Which of 11 crystals of three elements has an effective hole mass of 0.118 mₑ, within 0.020 mₑ? Calculations with PBE+D3(BJ) in the unnamed plane-wave code, one candidate at a time, can find out. Earlier calculations already give the band gap of each candidate, as the table shows.

```
candidate        band gap (eV)
AlGaTe2 (P3m1)             0.5
Zr2SeS3 (Cm)               0.5
WMoO4 (P-3m1)              0.4
CrWO6 (Pm)                 1.9
W2Te3Se (P-6m2)            0.4
Hf2Se3S (C2/m)             0.4
HfPbN2 (P3m1)              1.0
W3MoS8 (Pmm2)              0.8
In4Se3S (R3m)              0.3
ZnSn3O4 (Pmm2)             0.6
GaInS2 (P-6m2)             1.0
```

Previous results offer a hint for crystals of three elements: where the band gap is larger, the effective hole mass is mostly larger too.

Starting with CrWO6, the calculation gives 3.387 mₑ. Since the value is above the target, WMoO4 follows, its band gap of 0.4 eV being smaller. It returns 0.542 mₑ. Above the target, then. Next in line is In4Se3S, chosen for its smaller band gap of 0.3 eV, and it gives 0.114 mₑ. This is the crystal the search was looking for, found after three runs.